# Finding the share of S replaced by Te that gives HfSn3S8 (single layer) a chosen density of states near the Fermi level

Our question is at what share of S replaced by Te the density of states near the Fermi level of HfSn3S8 (single layer) reaches 0.348 states/eV per atom, allowing a tolerance of 0.020 states/eV per atom. To answer it, we run calculations with optB88-vdW in CP2K. It is important to know that the atomic positions and cell shapes came from an earlier relaxation with r2SCAN. Only 25, 50, 75 and 100 % are available as settings for the runs, and any answer must be chosen from among them.

At 50 %, the starting point of the search, the result is 0.211 states/eV per atom.

This is too low, but from a single run we cannot yet tell which way to go, so we make a second run at 75 %. It gives 0.344 states/eV per atom.

This is close enough to 0.348 states/eV per atom to count as a match, so no further runs are needed. In total we made two runs.